Searching among crystals that contain selenium for a given band gap

This section searches 8 crystals that contain selenium for a crystal with a band gap of 3.6 eV, to within 0.1 eV. Each candidate in turn is calculated in the unnamed plane-wave code with r2SCANh. For every candidate the mean atomic mass is known in advance. The values are given below.

\begin{tabular}{lrr}
\hline
candidate & structure & mean atomic mass (u) \\
\hline
ZnSe & zinc blende & 72.18 \\
CaSe & rock salt & 59.52 \\
WSe2 & P6\_3/mmc & 113.93 \\
PbSe & rock salt & 143.09 \\
CdSe & zinc blende & 95.69 \\
PbSe & zinc blende & 143.09 \\
BeSe & zinc blende & 43.99 \\
Li2Se & antifluorite & 30.95 \\
\hline
\end{tabular}

For crystals that contain selenium, earlier results link a higher mean atomic mass to a smaller band gap in most cases. The choice of the next candidate follows this rule.

We begin with CdSe, which gives 1.6 eV. Below the target as it is, this result calls for a crystal with a lower mean atomic mass. The choice falls on Li2Se, with 30.95 u, which gives 4.0 eV. A linear estimate from the two latest results places the target near a mean atomic mass of 41.74 u. Among the remaining candidates, BeSe (43.99 u) is closest, and its result is 3.6 eV. This crystal is the one sought, and the search ends after three runs.